# Tuning the volume per atom of KLaO2 (P6_3/mmc) by pressure

Calculations with SevenNet-0, performed in SevenNet, are used to determine the pressure at which the volume per atom of KLaO2 (P6_3/mmc) equals 21.828 Å³ to within 0.020 Å³. Calculations are available only at the following settings: 0, 0.5, 1 and 1.5 GPa.

The initial setting is 0 GPa. This gives 22.283 Å³. The result up to this point is too high. Given that pressure lowers the volume per atom, the setting 1 GPa is examined next. It gives 21.991 Å³. According to a linear estimate based on the last two runs, the target should be met at about 1.56 GPa. At 1.5 GPa, the nearest setting that can be used, the result is 21.822 Å³. The target of 21.828 Å³ is thereby met within the tolerance, and the search stops here.